The question is which strain along [100] under uniaxial stress gives ZrTiI2N2 (Pmm2) a band gap of 0.39 eV, within a tolerance of 0.01 eV. Each step is a calculation with optB88-vdW, carried out in SIESTA 5.4.2. Runs are available at -2.4, -1.6, -0.8 and 0 % and at no other settings.

Starting at 0 %, the calculation returns 0.44 eV. The search began at the edge of the range, where the result turned out too high. That narrowed the options to settings on one side only, and the following run, with −1.6 %, gives 0.36 eV. On a linear estimate, the target lies at about −1.00 %. The nearest setting that can be used is −0.8 %, and it gives 0.40 eV. That falls inside the tolerance, which brings the search to a close.

Taken together, the calculations described so far appear in the following table in the order in which they were run.

```
strain (%)  band gap (eV)
0                    0.44
−1.6                 0.36
−0.8                 0.40
```